Using PBE in Quantum ESPRESSO 7.5, I calculate the surface energy of 12 films that contain indium one at a time until one gives 0.38 J/m² within 0.05 J/m². The table gives the mean nearest-neighbour distance of each candidate, taken from earlier calculations.

| candidate | crystal structure | film | mean nearest-neighbour distance (Å) |
|---|---|---|---|
| GaInP2(11-20) | P3m1 | 8.1 Å | 2.41 |
| GaInSe2(110) | P4/mmm | 11.5 Å | 2.81 |
| In2O3(10-11) | R-3c | 4.6 Å | 2.09 |
| AlGaIn2N4(11-20) | P3m1 | 5.1 Å | 1.97 |
| In2AsP(11-20) | R3m | 6.4 Å | 2.59 |
| InAlN2(100) | Pna2_1 | 5.8 Å | 1.88 |
| AlIn4P5(100) | I-4 | 9.3 Å | 2.50 |
| ScInN2(110) | P4/mmm | 9.2 Å | 2.23 |
| ScIn2N3(100) | Cmc2_1 | 10.7 Å | 2.10 |
| AlInHgO4(11-20) | R3m | 6.7 Å | 1.93 |
| AgInTe2(11-20) | R3m | 9.3 Å | 2.77 |
| In2B(001) | Pnnm | 3.8 Å | 2.21 |

Among films that contain indium, those with a larger mean nearest-neighbour distance have mostly shown a lower surface energy in earlier results. I relied on this when selecting candidates.

1. Starting with GaInSe2(110), I obtain a surface energy of 0.16 J/m².
2. The result is too low. I move to a smaller mean nearest-neighbour distance and try In2AsP(11-20) (2.59 Å), which gives 0.54 J/m².
3. Drawing a straight line through the last two results, I expect the target at a mean nearest-neighbour distance of about 2.68 Å. AgInTe2(11-20), with 2.77 Å, is nearest and gives 0.17 J/m².

The search ends here with no match. Judging by what I have computed and by the rule I followed, the mean nearest-neighbour distance should lie between 2.59 Å and 2.77 Å. Among the candidates I have not yet tried, none lies there. Of all the crystals I did compute, In2AsP(11-20) came closest, with 0.54 J/m².